For LaGaO3 (R-3c), the aim is a minimum direct gap of 4.41 eV, within 0.03 eV, by adjusting the pressure. Each run is calculated with PBEsol in the unnamed plane-wave code. No settings other than -2, -1, 0, 0.3, 0.7, 1.5, 3, 5, 7.5 and 10 GPa were accessible to the calculations.

The first run, at −1 GPa, gives 3.78 eV. With the value too low and only one run so far, a second run at 3 GPa is needed. It yields 4.02 eV. Drawn through the last two runs, a straight line meets the target at about 9.50 GPa. The next run is at 10 GPa, the nearest setting, and gives 4.42 eV. The search thus ends after three runs, the target of 4.41 eV being met within the tolerance.